The aim is to find the biaxial strain in the (100) plane at which GeO2 (I-4m2) has a density of 3.44 g/cm³, to within 0.01 g/cm³. Calculations were carried out with PET-MAD-S 1.6 in UPET. Results can be obtained at -1, 0, +1 and +2 %, but not at intermediate or further settings.

Starting at 0 %, the calculation returns 3.41 g/cm³.

The result up to this point is too low. Given that stretching a crystal usually lowers its density, the setting -1 % is taken next, and it gives 3.44 g/cm³. The tolerance is satisfied with this run, which concludes the search after two runs.